At which biaxial strain in its plane does the mean nearest-neighbour distance of Al2SeS (single layer) reach 2.4051 Å, within 0.0020 Å? Calculations with r2SCAN in GPAW are used to answer this question. Within this study, a crystal can be computed at 0, +1, +2 and +3 % only.

The search begins at 0 %, where the result is 2.3835 Å. It is well established that stretching a crystal usually moves its atoms apart. As the current result was too low, the setting +1 % was the sensible next choice, and it returned 2.3945 Å. Drawing a straight line through the last two points places the target near +2.0 %. The run is made at +2 %, the nearest possible setting, and returns 2.4056 Å. The value is acceptably close to 2.4051 Å, and no further runs are required.